# Finding the pressure that gives TiRu (CsCl type) a wanted mean nearest-neighbour distance

Question: what pressure gives TiRu (CsCl type) a mean nearest-neighbour distance of 2.647 Å, within 0.001 Å? Runs at several settings with r2SCAN in GPAW answer it. The calculations are limited to 0, 1.5, 3, 4.5 and 6 GPa, and no other settings are possible.

A first calculation at 6 GPa gives 2.637 Å. Current value: too low. Because pressure usually brings the atoms closer together, the search moves toward 4.5 GPa. Result: 2.642 Å. A straight line through the last two runs reaches the target at about 3.0 GPa. The nearest available setting is 3 GPa, which gives 2.648 Å. Since this lies within the tolerance, the setting is accepted and the search ends.